Biaxial strain in the (001) plane and the density of CdHgTeS (Pmm2)

Target: a density of 6.807 g/cm³ for CdHgTeS (Pmm2), within 0.009 g/cm³. Variable: biaxial strain in the (001) plane. Method: Stillinger-Weber in LAMMPS. Only the following settings are available: -1, 0, +1 and +2 %.

First run: 0 %, giving 6.751 g/cm³. Because stretching a crystal usually lowers its density and the current value is too low, the next setting to try is -1 %. This yields 6.813 g/cm³. The tolerance is met. The search stops here.